The target is an ionisation energy of 5.392 eV for CrBrO (single layer), with a tolerance of 0.030 eV. The setting to be varied is the biaxial strain in its plane. All runs use PBEsol in VASP 6.6.1. Calculations are available only at the following settings: -3, -1.5, 0, +1.5 and +3 %.

The search starts at 0 %, which gives 5.141 eV.

The value is below the target. The direction to move is not yet known, so we try +3 %. The result is 5.411 eV.

This is within the tolerance. No further run is needed.

By interpolation, the setting for exactly 5.392 eV is about +2.79 %.